**A prescribed mean nearest-neighbour distance for SiGe3 (R3m) and the biaxial strain in the (11-20) plane required to reach it**

Calculations with PBE, performed with CP2K, are used to establish at which biaxial strain in the (11-20) plane the mean nearest-neighbour distance of SiGe3 (R3m) comes to 2.48 Å within 0.01 Å. The settings open to calculation are restricted to -2.4, -1.2, 0, +1.2 and +2.4 %.

The first run, at 0 %, gives 2.45 Å.

The value obtained so far is too low. Since stretching a crystal usually moves its atoms apart, the next run is made at +2.4 %, which gives 2.48 Å.

This is within the tolerance, and the search ends.